# Lattice parameter a of AlGa3P4 (Amm2) as a function of share of Ga replaced by In

Task: find the share of Ga replaced by In at which the lattice parameter a of AlGa3P4 (Amm2) reaches 3.998 Å, within 0.010 Å. Calculations with PBE in the unnamed code. Runs are available only at 0, 33.3, 66.7 and 100 %.

The first calculation, at 33.3 %, gives 3.971 Å. Low by more than the tolerance. Second point at 100 %: 4.130 Å. Since the target falls between 33.3 % and 100 %, the next run is at 66.7 %. It gives 4.043 Å. Result: no setting qualifies. Closest is 33.3 % with 3.971 Å. The target of 3.998 Å lies between the values for 33.3 % and 66.7 %, two neighbouring settings, and interpolating linearly between them places it at about 46 %.